## Picking a crystal from crystals of space group I4/mmm by its density

Which of 11 crystals of space group I4/mmm had a density of 13.29 g/cm³, within 0.20 g/cm³? To find out, we calculated the density of one candidate at a time, using r2SCAN+rVV10 in the unnamed plane-wave code.

Before starting, we collected the known mean atomic mass of each candidate in a table.

| candidate | mean atomic mass (u) |
|---|---|
| Sr2CaCu2Sb2O8 | 47.6 |
| PrNi2Si2 | 62.9 |
| TaNbAl2Pb4O12 | 67.4 |
| Zr2CS2 | 51.7 |
| V3Ni2 | 54.0 |
| InCuPd2 | 97.8 |
| CsRbK2Nb4O12 | 43.0 |
| Co2Ni3Si10 | 38.3 |
| Ru8W | 110.3 |
| Co2Ru3Si10 | 46.8 |
| NbSb5O6 | 66.5 |

Among crystals of space group I4/mmm, a higher mean atomic mass had mostly gone together with a higher density in earlier results. This pattern helped us decide which candidate to try.

As the first candidate we took CsRbK2Nb4O12. The result was 5.46 g/cm³.

The result was below the target. We therefore picked Ru8W, with a higher mean atomic mass of 110.3 u, and got 13.36 g/cm³.

Since this matched the target of 13.29 g/cm³ closely enough, we had found the crystal we wanted.